# Finding the share of Zr replaced by Ta at which ZrB2 (P6/mmm) has the desired mean nearest-neighbour distance

Calculations with PET-OMAD-S, run in UPET, are used to find the share of Zr replaced by Ta that gives ZrB2 (P6/mmm) a mean nearest-neighbour distance of 1.996 Å within 0.002 Å. Only the settings 0, 33.3, 66.7 and 100 % are available for runs.

The first run, at 0 %, gives 2.057 Å. Since the first run was made at an extreme setting and returned a value that was too high, the search can continue in one direction only. The next run used 33.3 % and gave 2.024 Å.

Drawing a straight line through the last two results places the target at about 62 %. The run is made at 66.7 %, the nearest setting, and gives 2.002 Å. The change was in the right direction but too small. A run further on, at 100 %, gives 1.996 Å. The result lies within the tolerance of the target value, so the search is complete after four runs.